We sought the share of Sn replaced by Ge at which the lattice parameter c of KAu4Sn2 (I4/mcm) reaches 8.11 Å, within 0.02 Å. The lattice parameter c was calculated with PBE in VASP. Only 0, 25, 50, 75 and 100 % are available as settings for the runs.

A first calculation at 50 % yields 8.20 Å. This is too high. To find the direction, we made a second run at 75 %, which gives 8.10 Å. This meets the target within the tolerance. The search required two runs.